A crystal with a set minimum direct gap, chosen from crystals of space group Cm

The minimum direct gap of 9 crystals of space group Cm is calculated one by one with LAK in VASP until one comes within 0.1 eV of 0.4 eV.

The table below collects the volume per atom of the candidates, as found in earlier calculations.

\begin{tabular}{lr}
\hline
candidate & volume per atom (Å³) \\
\hline
Al4As3P & 22.820 \\
Ga4As3P & 23.170 \\
ScAlIn2N4 & 14.316 \\
YScIn2N4 & 13.192 \\
YAlIn2N4 & 15.228 \\
Lu2NbAlO7 & 14.526 \\
AlGa3Sb4 & 30.746 \\
Al3GaSb3As & 28.834 \\
In4As3P & 29.138 \\
\hline
\end{tabular}

Since earlier results for crystals of space group Cm show that those with a larger volume per atom mostly have a smaller minimum direct gap, the volume per atom of each candidate offered a guide to where its minimum direct gap would lie.

YScIn2N4 is calculated first. Its minimum direct gap is 1.9 eV. This is too high, so a crystal with a larger volume per atom is next: Al4As3P, whose volume per atom is 22.820 Å³. It gives 2.5 eV. The result for Al4As3P moved away from the target, against the rule of thumb, so the volume per atom is not all that counts. The search continues. With the value too high, a candidate with a larger volume per atom follows. AlGa3Sb4, whose volume per atom is 30.746 Å³, gives 0.4 eV. This is the crystal sought, since its result meets the target of 0.4 eV.